Task: find which of 11 crystals that contain tantalum has a density of states near the Fermi level of 0.30 states/eV per atom within 0.03 states/eV per atom, calculating the density of states near the Fermi level with AM05 in VASP for one candidate at a time. Earlier calculations give the mean nearest-neighbour distance of each candidate:

```
candidate           mean nearest-neighbour distance (Å)
TaNb4C2N3 (P-6m2)                                 2.207
TaGaNi3Cu3 (Pmmm)                                 2.484
Sr2ZrTaO6 (P4/mmm)                                2.193
TiTaGe (I4/mmm)                                   2.616
Ca2ZrTaO6 (P4/mmm)                                2.172
Ba2ZrTaO6 (P4/mmm)                                2.219
HfTa2C3 (P-3m1)                                   2.234
TaVC2 (P4/mmm)                                    2.146
TiTaPb2O6 (P4/mmm)                                2.130
TaMo2 (CdI2 type)                                 2.727
TaNbIrRu5 (Pmm2)                                  2.715
```

In earlier results for crystals that contain tantalum, mean nearest-neighbour distances and densities of states near the Fermi level mostly rise together, a larger mean nearest-neighbour distance going with a higher density of states near the Fermi level. This guides the choice. First: Ca2ZrTaO6, giving 0.19 states/eV per atom. Too low. Next is HfTa2C3, whose mean nearest-neighbour distance is larger (2.234 Å). Result: 0.27 states/eV per atom. This is the crystal sought. The search took two runs.